Using the unnamed code with HSE06, we calculate the ionisation energy of 10 films with (100) faces one at a time, until one reaches 6.05 eV within 0.07 eV. Structural relaxation was done separately, with r2SCAN.

Below, each candidate is listed with its band gap from earlier calculations.

| candidate | crystal structure | film | band gap (eV) |
|---|---|---|---|
| Ag2S3(100) | Fdd2 | 12.0 Å | 1.95 |
| IrSnSe(100) | P2_1/c | 11.8 Å | 0.51 |
| In2AgAsSe2(100) | I-4m2 | 8.5 Å | 0.51 |
| Cu2GeS3(100) | Imm2 | 9.4 Å | 1.00 |
| Ba2Sr2P2O(100) | I4/mmm | 9.6 Å | 1.11 |
| Cu2GeTeS2(100) | Imm2 | 3.9 Å | 1.40 |
| MgGa2SiN4(100) | I-42m | 4.5 Å | 0.30 |
| HfGeSe(100) | P4/nmm | 7.4 Å | 0.17 |
| Li2MgZrO4(100) | I-4m2 | 10.5 Å | 4.70 |
| ZrTiO4(100) | Pmma | 9.7 Å | 3.79 |

The choice is guided by earlier results for films with (100) faces: where the band gap is larger, the ionisation energy is mostly higher as well.

1. The first candidate is HfGeSe(100), with an ionisation energy of 4.60 eV.
2. Since the result falls short, the next pick has a larger band gap: Ag2S3(100) at 1.95 eV, yielding 6.06 eV.

With this result, the crystal that was looked for is found after two runs.